For Ga6SbAs3PN (Cm), the biaxial strain in the (010) plane was sought at which the strain normal to the plane equalled -0.64 % to within 0.06 %. The runs used PBE in the unnamed code. Runs were possible only at the following settings: -1, -0.5, +0.5 and +1 %.

At -1 %, the first run gave 0.64 %. Because a crystal that is stretched in a plane usually gets thinner across it, a result that was too high indicated which side to search next. The workflow ran -0.5 % and obtained 0.32 %. From the last two runs, a linear estimate placed the target near +1.00 %. The nearest available setting, +1 %, gave -0.62 %. The result lay close enough to the target of -0.64 %, so the search stopped here.